For B2AsN (P-4m2), the question was at which biaxial strain in the (001) plane its elastic constant C33 would equal 492.8 GPa, within 4.0 GPa. It was answered with PBEsol calculations run in Quantum ESPRESSO 7.5. Only -2, -1, 0, +1 and +2 % were available as settings for the runs.

At +1 %, the first result was 423.6 GPa. The value was below the target. With only one run the direction was unknown, so a second run followed at +2 %, giving 402.7 GPa.

From the last two runs, a linear estimate placed the target near -2.3 %. The closest setting that could be used was -2 %, where the value was 491.6 GPa. That value was close enough to 492.8 GPa, and the search stopped there, having taken three runs.

The following table records every run described above, in order of execution.

```
strain (%)  C33 (GPa)
1               423.6
2               402.7
-2              491.6
```